# Finding the biaxial strain in the (001) plane that gives Li2Si2O5 (Ccc2) a chosen minimum direct gap

The aim is to find the biaxial strain in the (001) plane that brings the minimum direct gap of Li2Si2O5 (Ccc2) to 5.436 eV, to within 0.006 eV. Calculations use PBEsol in GPAW. The available settings are 0, +1, +2 and +3 %, and runs are limited to these.

First, at 0 %: 5.472 eV. Because the first run already sat at one end of the range and came out too high, the search can only move to one side. With +2 %, the result is 5.400 eV.

Next, a linear estimate: about +1.0 %. The nearest available setting is +1 %, and it gives 5.440 eV. The target of 5.436 eV is thus met within the tolerance after three runs.